We ask at which share of Ge replaced by Sn the lattice parameter c of Ga2Co3Ge2 (Immm) reaches 3.9722 Å, within 0.0200 Å, and answer this with PET-OMat-S calculations in UPET 0.3.1. It should be kept in mind that the calculations were restricted to 0, 25, 50, 75 and 100 %.

A first calculation at 25 % gives a value of 4.0930 Å.

This is too high, and a single run does not show which way to go, so a second run is made at 75 %. It gives 4.2891 Å.

The last step went the wrong way, so the next run is on the other side, at 0 %. It gives 3.9756 Å.

This meets the target of 3.9722 Å within the tolerance, which concludes the search after three runs.